**Tuning BaSrPt2As2 (P-3m1) to a chosen mean nearest-neighbour distance by varying the strain along [11-20] under uniaxial stress**

For BaSrPt2As2 (P-3m1), we look for the strain along [11-20] under uniaxial stress at which the mean nearest-neighbour distance comes to 2.756 Å within 0.001 Å. All runs use PET-OMAD-S and are done in UPET. Runs can be done at -3, -2, -1 and 0 %, but not at any setting in between or beyond.

A first calculation at 0 % yields 2.767 Å. Physics helps here: stretching a crystal usually moves its atoms apart. As the current value is too high, we move to -2 %. The result is 2.753 Å.

The target lies between the results at -2 % and 0 %, so the next run is at -1 %, between the two. It gives 2.760 Å. No setting hits the target. The target of 2.756 Å lies between the results for -2 % and -1 %, which are neighbouring settings, but neither is close enough. The nearest is -2 % with 2.753 Å. A straight line between the two results reaches the target at about -1.6 %.

The following table gathers the runs above, listed in the sequence in which they were performed.

```
strain (%),mean nearest-neighbour distance (Å)
0,2.767
-2,2.753
-1,2.760
```